We want to find, among 14 crystals that contain titanium, one with a density of states near the Fermi level of 0.61 states/eV per atom, give or take 0.02 states/eV per atom. Candidates are calculated one after another with r2SCAN in the unnamed code. The mean nearest-neighbour distance of each candidate is already known from earlier calculations and is listed below.

```
candidate,structure,mean nearest-neighbour distance (Å)
TiSiGe,C2/c,2.57
TiW2CN2,Amm2,2.16
Sr2Ti2Sb2OF2,I4/mmm,2.42
TiAl5,C2/m,2.78
TiTaSi2,R-3m,2.54
Hf2TiC2N,P3m1,2.23
Ti2Al5Ru,P4/mmm,2.72
ZrTiN2,R3m,2.02
Ba2TiTaO6,P4/mmm,2.17
LiTiSe2,P-3m1,2.62
TiCu2,Cmcm,2.56
Ti3In3Ir2,P-62m,2.75
TiCo3Ru3Mo,Pm,2.55
TiNbAl2Ru4,R-3m,2.62
```

Among crystals that contain titanium, a larger mean nearest-neighbour distance has mostly gone with a higher density of states near the Fermi level in earlier results. We use this to choose the next candidate. The search begins with TiTaSi2, giving 0.56 states/eV per atom. The result is too low. Choosing a larger mean nearest-neighbour distance, we take TiSiGe, whose mean nearest-neighbour distance is 2.57 Å, and get 0.34 states/eV per atom. The result for TiSiGe has moved away from the target, against the rule of thumb, so the mean nearest-neighbour distance is clearly not all that counts. The search continues. Since the value is too low, a crystal with a larger mean nearest-neighbour distance comes next. That is TiAl5, at 2.78 Å, and it yields 0.62 states/eV per atom. That matches the target of 0.61 states/eV per atom, and the search stops after three runs.